### Determining the pressure that yields a target lattice parameter a in Sc2Sn2O7 (Fd-3m)

Calculations with rigid-ion Morse in LAMMPS are used to find the pressure at which the lattice parameter a of Sc2Sn2O7 (Fd-3m) matches 10.1403 Å, with a tolerance of 0.0100 Å. Runs were possible at 0, 3, 6 and 12 GPa only, and the discussion below is confined to these settings.

The search begins at 0 GPa, where the result is 10.2322 Å. At 6 GPa, the calculation gives 10.1133 Å. This setting was selected because the preceding value was too high and because pressure usually shortens the lattice parameters.

With the target bracketed by the runs at 0 GPa and 6 GPa, the next setting, 3 GPa, is taken from between them. It yields 10.1701 Å. Although the target of 10.1403 Å falls between the results obtained for 3 GPa and 6 GPa, which are neighbouring settings, neither result lies within the tolerance. Of the two, 6 GPa comes closest, giving 10.1133 Å. A straight line drawn between the two results would meet the target at roughly 4.6 GPa.

The entries below correspond to the runs just described and are given in the order of execution.

| pressure (GPa) | a (Å) |
|---|---|
| 0 | 10.2322 |
| 6 | 10.1133 |
| 3 | 10.1701 |